I have 13 crystals of space group Cm that contain sulfur to choose from and want one with a volume per atom of 21.512 Å³, within 0.300 Å³. The volume per atom is calculated with PBE+D3(BJ) in CP2K 2026.2, candidate by candidate.

I do not need to calculate the mean atomic mass. It is known for all candidates and listed here.

```
candidate   mean atomic mass (u)
In6TeSe3S2                 93.13
MgZn2CdS4                  49.46
Cd6TeSe2S3                 88.02
InBi2SbS6                  84.69
Sn2SeS3                    68.76
InBiS3                     84.00
Cd3TeSeS                   95.98
Li3PSeS3                   28.37
Cd3Se2S                    87.87
Cd3SeS2                    80.05
Zn4TeS3                    60.66
Cd6Te3Se2S                103.94
Ge2SeS3                    53.40
```

Among crystals of space group Cm that contain sulfur, a higher mean atomic mass mostly goes with a larger volume per atom, as earlier results show. This tells me which candidate to try.

I start with Sn2SeS3, whose volume per atom comes out as 23.316 Å³. To bring the value down, I go to a crystal with a lower mean atomic mass: Zn4TeS3 (60.66 u). It gives 21.636 Å³. This is the crystal I was looking for, so the search ends here.